Here is how I searched 15 crystals of three elements for a minimum direct gap of 1.4 eV, within 0.2 eV. The runs used SCAN in VASP, one candidate at a time. I didn't relax the structures with the method used here. They had been relaxed with LDA beforehand. Here are the candidates with their known mean atomic masses:

```
candidate	mean atomic mass (u)
Zn5TeSe4 (R3m)	77
SnSiO4 (Cmmm)	35
HfSi2O6 (C222)	37
AlIn3As4 (Cm)	84
Ba3W2O9 (R-3c)	66
LaAgI4 (Pmc2_1)	126
TiSi2O6 (C222)	22
Zn2SiO4 (I-42m)	32
In6As5P (P3m1)	91
Hf3TiO8 (Pmm2)	59
K2ICl (R-3m)	60
ScAlN2 (P-6m2)	25
Zr3HfO8 (Pmm2)	48
Si5GeN8 (Pm)	23
CaBe2As2 (P-3m1)	42
```

Earlier results help here. For crystals of three elements, those with a higher mean atomic mass mostly show a smaller minimum direct gap. So the mean atomic mass guides the search.

First up was TiSi2O6. The result was 4.9 eV.

That is too high, so I picked a crystal with a higher mean atomic mass: AlIn3As4, at 84 u. It gave 0.6 eV.

A straight line through the two latest results hits the target at a mean atomic mass of about 72 u. The best match left is Zn5TeSe4, at 77 u, and it gave 1.0 eV.

From the last two results, a linear estimate suggests a mean atomic mass of about 70 u. So I ran Ba3W2O9, whose mean atomic mass of 66 u is closest. That gave 3.9 eV.

I stopped the search after four runs. We were aiming at 1.4 eV, and the crystal did not turn up. From the results and the search rule, its mean atomic mass should be between 66 u and 77 u. There is no untried candidate in that range. The nearest result was for Zn5TeSe4, at 1.0 eV.